We calculate the ionisation energy of 12 films that contain lead one by one with r2SCAN in VASP until one lands within 0.09 eV of 6.63 eV.

Earlier calculations give the mean nearest-neighbour distance of each candidate, as listed below.

```
candidate          crystal structure    film  mean nearest-neighbour distance (Å)
PbClF(11-20)                P6_3/mmc   4.3 Å                                 2.45
SnPb4Te3S2(11-20)               R-3m   8.8 Å                                 2.87
PbO2(001)                     rutile   5.1 Å                                 2.04
PbSnS2(010)                     Amm2  10.2 Å                                 2.58
PbS(001)                   rock salt   8.9 Å                                 2.88
MgPbTeSe(11-20)                  R3m   4.3 Å                                 2.68
Pb2TeS(11-20)                   R-3m   6.5 Å                                 2.93
HgPbS2(11-20)                    R3m   6.1 Å                                 2.53
Sn4PbSe5(110)                 I4/mmm   9.0 Å                                 2.93
Pb4Te2SeS(010)                  C2/m  11.0 Å                                 2.95
PbTe(110)                  rock salt   6.8 Å                                 3.19
ZnPbS2(11-20)                    R3m   5.8 Å                                 2.40
```

Among films that contain lead, those with a larger mean nearest-neighbour distance mostly have a lower ionisation energy, according to earlier results. We use this to choose the next candidate.

Starting with HgPbS2(11-20), we obtain 5.53 eV.

Below target. Next comes PbO2(001), with a smaller mean nearest-neighbour distance (2.04 Å), and the result is 6.61 eV.

This crystal satisfies the target of 6.63 eV within the tolerance, and the search closes after two runs.